Target: a minimum direct gap of 2.99 eV for ScAl2BiO6 (R3), give or take 0.01 eV. The setting to find is the strain along [0001] under uniaxial stress. Calculations are done with PBE in Quantum ESPRESSO 7.5. The available settings are -1.6, -0.8, 0, +0.8 and +1.6 %. There are no runs at any other setting.

The first run is at +1.6 % and gives 3.17 eV. We started at one end of the settings and landed too high. So the search continues on the only side left, with +0.8 %, giving 3.13 eV.

On a straight line through the last two results, the target sits at about -2.00 %. At -1.6 %, the nearest setting, we get 2.99 eV. That is close enough to 2.99 eV, within the tolerance, so the search ends after three runs.

All runs so far, in the sequence in which they were made, are collected below.

| strain (%) | minimum direct gap (eV) |
|---|---|
| 1.6 | 3.17 |
| 0.8 | 3.13 |
| -1.6 | 2.99 |